Search among 11 crystals of space group Ima2 for a Young's modulus of 119 GPa, tolerance 9 GPa. Method: PBEsol in the unnamed plane-wave code, one candidate per run. Earlier runs already give the formation energy for all candidates. See the table.

| candidate | formation energy (eV/atom) |
|---|---|
| GaBP2 | −0.182 |
| HfNbSi | −0.723 |
| CoSnPb | 0.085 |
| HfWSi | −0.476 |
| HfMoSi | −0.588 |
| TiSiC2 | −0.059 |
| HfTaSi | −0.692 |
| ThLaZn | −0.111 |
| InCuSe2 | −0.380 |
| ZrTaSi | −0.696 |
| Lu2SO2 | −3.028 |

Guide for the choice: among crystals of space group Ima2, a higher formation energy has mostly come with a lower Young's modulus in earlier results. HfWSi is calculated first and gives 289 GPa. Above target. Next candidate: TiSiC2, whose formation energy is higher at −0.059 eV/atom. Result: 184 GPa. Too high, so we look for a higher formation energy. CoSnPb has 0.085 eV/atom. It gives 123 GPa. This is the crystal that was looked for. The search ends after three runs.